# Finding the biaxial strain in the (001) plane at which ZrNbO4 (P-4m2) reaches a target mean nearest-neighbour distance

At what biaxial strain in the (001) plane does ZrNbO4 (P-4m2) reach a mean nearest-neighbour distance of 2.0577 Å, within 0.0010 Å? Calculations with PET-MAD-S 1.6 in UPET 0.3.1 can answer that, as follows. Of all the settings one might want, only -1.5, -0.75, 0, +0.75 and +1.5 % can actually be computed.

Starting at -0.75 %, the calculation gives 2.0513 Å. The value so far is too low. Since stretching a crystal usually moves its atoms apart, the next setting to try is +0.75 %, which gives 2.0650 Å.

From a straight line through the two most recent results, the target should be at about -0.05 %. The run at 0 %, as close as possible to that, gives 2.0581 Å. That falls within the tolerance around the target, which ends the search.

Here are all the runs described above, in the order they were made:

```
strain (%)  mean nearest-neighbour distance (Å)
-0.75                                    2.0513
0.75                                     2.0650
0                                        2.0581
```